Matching a set formation energy across crystals that contain zirconium

This entry searches 13 crystals that contain zirconium for a formation energy of -2.6634 eV/atom. A deviation of 0.1000 eV/atom is accepted. Each candidate is calculated in turn with PBEsol in VASP.

The mean atomic mass of each candidate is already known. The table lists it.

```
candidate	structure	mean atomic mass (u)
ZrIrSi3	I4mm	73.5
ZrTa2Nb3N6	Cm	68.0
ZrNbO4	P4/mmm	41.4
ZrHfNb2O8	I-4	48.6
KLaZrTiO6	I-4	41.3
Zr2AlAgO6	Pmm2	41.3
ZrHfTi2Si4Ge4	C222	64.0
Zr2HfAl2N5	R-3m	48.5
ZrV4N5	R-3m	36.5
Zr2HfVS8	C222	55.7
Zr3CN2	I4/mmm	52.3
ZrTiWSi6	P2	54.6
Zr3N2O3	Cmc2_1	43.7
```

This search draws on earlier results for crystals that contain zirconium. In those, the formation energy was mostly higher when the mean atomic mass was higher. The next candidate is chosen accordingly. First, ZrNbO4 is calculated. It gives -2.9763 eV/atom. A result that is too low calls for a higher mean atomic mass. The candidate Zr3N2O3 has 43.7 u. It yields -2.6914 eV/atom. This result meets the target of -2.6634 eV/atom. The search ends with this crystal.